Calculations with SCAN in VASP determine at which pressure the density of TaNb2VN4 (R3m) reaches 9.55 g/cm³ within 0.01 g/cm³. The accessible settings are limited to 0, 1.5, 3 and 4.5 GPa.

The first run, at 0 GPa, gives 9.50 g/cm³. Because pressure raises the density, a value that is too low calls for 3 GPa. This gives 9.61 g/cm³.

A linear estimate from the last two runs puts the target at about 1.4 GPa. The nearest setting available is 1.5 GPa, which gives 9.55 g/cm³. This lies within tolerance, so the search stops after three runs.